**Choosing the thickness of a film with (11-20) faces to tune the work function of TaN (WC type)**

Question: which thickness of a film with (11-20) faces gives TaN (WC type) a work function of 4.571 eV, to within 0.003 eV? Runs with the unnamed plane-wave code at the r2SCAN level settle it. Runs are available only at 4.4, 5.9, 7.4 and 8.9 Å.

At 8.9 Å, the starting value is 4.578 eV. Since the first run was already at an end of the range and came out too high, all remaining settings lie on one side. 5.9 Å is next and gives 4.529 eV.

With the target between the values at 5.9 Å and 8.9 Å, a run at 7.4 Å follows, giving 4.570 eV. The result is within tolerance, which ends the search after three runs.